The question here is what biaxial strain in the (0001) plane brings the density of Zn5Hg2SeS6 (R3m) to 5.39 g/cm³, to within 0.01 g/cm³. Calculations with MACE-MPA-0 in MACE answer it. Calculations were possible at -2.25, -1.5, -0.75 and 0 %, and at no other settings.

First run at 0 %: 5.28 g/cm³. The value so far is too low. Since stretching a crystal usually lowers its density, the next run goes to -0.75 %, which gives 5.34 g/cm³. The last two runs, joined by a straight line, hit the target at roughly -1.38 %. -1.5 % is the nearest setting I can use, and it gives 5.39 g/cm³. That meets the target of 5.39 g/cm³ within the tolerance. The search is finished.